**Finding the strain along [010] under uniaxial stress that gives AgPtMo2 (Pmm2) a chosen Fermi velocity**

At what strain along [010] under uniaxial stress does the Fermi velocity of AgPtMo2 (Pmm2) come to 3.963 ×10⁵ m/s, within 0.008 ×10⁵ m/s? I answered this with revPBE calculations in FLEUR MaX-R8.1. Prior to the calculations reported here, each structure was relaxed with LDA. The calculations were limited to the settings -3.6, -2.4, -1.2 and 0 %. Any answer therefore refers to one of these values rather than to a point in between.

A first run was made at 0 %, and the result is 3.911 ×10⁵ m/s.

The first run used the setting at one end of the available range, and the value it gave was too low. This meant that only the settings on one side of it were left to try, so the next run used −1.2 %, which gave 3.966 ×10⁵ m/s.

This is close enough to 3.963 ×10⁵ m/s to meet the tolerance, and so the search ended.

If the runs are interpolated, a value of exactly 3.963 ×10⁵ m/s would occur at roughly −1.13 %.